For CoNi4Si10 (C2/m), the strain along [010] under uniaxial stress is varied until the volume per atom reaches 13.378 Å³ within 0.010 Å³. Each run is a MACE-MPA-0 calculation in MACE. Results are available for -1.5, 0, +1.5 and +3 %, and nowhere in between.

First, at 0 %: 13.318 Å³. The value so far is too low. Since stretching a crystal usually gives it more volume, the next run uses +3 %, which gives 13.455 Å³. Following a straight line through the last two points, the target should be reached near +1.3 %. At +1.5 %, the closest available setting, the result is 13.383 Å³. That result is close enough to 13.378 Å³, and the search stops after three runs.